Ni2CuSn (Heusler): strain along [111] under uniaxial stress required for a target transverse strain

At what strain along [111] under uniaxial stress does the transverse strain of Ni2CuSn (Heusler) come to -0.65 %, within 0.06 %? This is settled by calculations with PBE in VASP 6.6.1. Runs could be performed at -2.4, -1.2, +1.2 and +2.4 % and at no other settings.

At -2.4 %, the first run yields 0.60 %.

The value so far is too high. Since a crystal that is stretched in one direction usually shrinks across it, the next setting is +1.2 %, which gives -0.31 %.

Drawn through the last two runs, a straight line meets the target at about +2.5 %. The next run is at +2.4 %, the nearest setting, and gives -0.62 %.

The result meets the target of -0.65 % within the tolerance, so the search stops here.